The mean nearest-neighbour distance of 14 crystals that contain oxygen is calculated one candidate at a time, with HSE06 in VASP, until one reaches 1.738 Å within 0.020 Å.

The mean atomic mass of each candidate is already known:

| candidate | structure | mean atomic mass (u) |
|---|---|---|
| BaTi2PbO6 | P4mm | 53.63 |
| Y2Cu3BiO6 | C2/m | 56.12 |
| MgTaVO6 | Cm | 39.13 |
| LaYAl2O6 | P-3m1 | 37.78 |
| NaFeAs2O6 | R3 | 32.47 |
| Ba2HfTiO6 | P4mm | 59.70 |
| V2Zn2O7 | C2/m | 31.33 |
| CuAgBi2O4 | P-6m2 | 81.67 |
| SrNbNO2 | P4mm | 45.31 |
| Si3SnO8 | P-4m2 | 27.58 |
| Ba2ZrHfO6 | Fm-3m | 64.04 |
| SnSiO4 | R3m | 35.13 |
| LaYSi2O7 | C2 | 36.00 |
| SrCu2O2 | I4_1/amd | 49.34 |

Within crystals that contain oxygen, earlier results show mean atomic mass and mean nearest-neighbour distance mostly rising together, a higher mean atomic mass with a larger mean nearest-neighbour distance. This guides the search.

BaTi2PbO6 is calculated first and gives 2.043 Å. The value lies above the target, so Si3SnO8 is chosen for its lower mean atomic mass, 27.58 u. It yields 1.627 Å. Drawing a straight line through the two most recent results points to a mean atomic mass of roughly 34.53 u. Among the candidates left, SnSiO4 lies closest, at 35.13 u, and its calculation returned 1.697 Å. Following a linear estimate, the target should lie at a mean atomic mass of about 39.55 u. No remaining crystal is closer to this than MgTaVO6, at 39.13 u. Its result is 1.805 Å. The last two results, joined by a straight line, suggest a mean atomic mass of about 36.65 u. The nearest candidate still available is LaYSi2O7 at 36.00 u. It gives 1.752 Å. This meets the target within the tolerance, so the search ends here with this crystal.